It is to be determined which of 12 crystals of space group C2/m reaches a band gap of 2.494 eV, with a tolerance of 0.100 eV. The calculations are run one candidate at a time in SIESTA 5.4.2, with PBEsol. The crystal structures had been relaxed with r2SCAN before these calculations.

The candidates are listed with their known mean atomic mass.

```
candidate   mean atomic mass (u)
SiGe3                      61.49
TaAsP                      95.62
NbInO4                     45.29
Cu2As2O7                   35.36
Ca2AgO3                    39.34
Hf6CN5                     96.08
Ta5NbC6                    89.14
Nb8Ag2O21                  41.77
Sc2AlIn3N6                 45.45
NbGaO4                     37.77
Mg4ZnO5                    24.26
La2YCu3O6                  54.45
```

Among crystals of space group C2/m, a higher mean atomic mass has mostly been found together with a smaller band gap in earlier results. The choice of the next candidate was guided by this. The search is started with TaAsP. Its band gap is found to be 0.000 eV. With the result below the target, La2YCu3O6 is calculated next, as its mean atomic mass of 54.45 u is lower. This yields 2.544 eV. The target of 2.494 eV is met within the tolerance, so this crystal is the one that was looked for.